# Searching among crystals that contain phosphorus for a target density

Here the question was which of 11 crystals that contain phosphorus reaches a density of 5.38 g/cm³, to within 0.08 g/cm³. The candidates were done one after another with r2SCAN in VASP 6.6.1. The mean atomic mass of every candidate was known beforehand. Here it is:

```
candidate   structure  mean atomic mass (u)
Na2PC2N          Pmm2                 19.16
Sc4Sb2AsP        P2/m                 66.16
KPbP             Imma                 92.42
Ga3In3As5P         P1                 79.93
ZnSiAsP           P-4                 49.84
Ga2In2AsP3         Pm                 67.12
Ag6SbPS6           R3                 70.88
SrSnP          P4/nmm                 79.10
GaIn4AsP4         R3m                 72.78
Ca2PI            R-3m                 59.51
AsP               R3m                 52.95
```

For crystals that contain phosphorus, earlier results suggest a trend: the mean atomic mass and the density tend to rise together, so those with a higher mean atomic mass mostly have a higher density. This guides which one to pick. The search begins with SrSnP. Its density is 4.57 g/cm³. Too low, so the next choice is a crystal whose mean atomic mass is higher. That is KPbP, at 92.42 u, and it comes out at 5.50 g/cm³. The value is too high. Going to a lower mean atomic mass leads to Ga3In3As5P at 79.93 u, which gives 5.31 g/cm³. That is close enough to 5.38 g/cm³, so the search stops with this crystal.